### Screening crystals of space group C2 that contain oxygen by minimum direct gap

Calculations with PBEsol in SIESTA 5.4.2 are run on 9 crystals of space group C2 that contain oxygen, one after the other, until one has a minimum direct gap of 4.61 eV within 0.10 eV. The geometries used here come from a prior r2SCAN relaxation.

The mean atomic mass of each candidate is already known. It is listed below.

```
candidate  mean atomic mass (u)
ZrSi2GeO8                    29
HfSi2GeO8                    36
Lu4S5O                       88
LaScSi2O7                    32
Si2GePbO8                    39
KLiNb2O6                     33
B3AsO6                       20
Ge4PbO9                      46
Si2GeSnO8                    31
```

Earlier results for crystals of space group C2 that contain oxygen show that those with a higher mean atomic mass mostly have a smaller minimum direct gap. This guides the choice.

The search begins with B3AsO6. The calculated minimum direct gap is 4.85 eV. Too high. Next is ZrSi2GeO8, whose mean atomic mass is higher at 29 u. The result is 4.63 eV. This is the crystal sought. The search ends after two runs.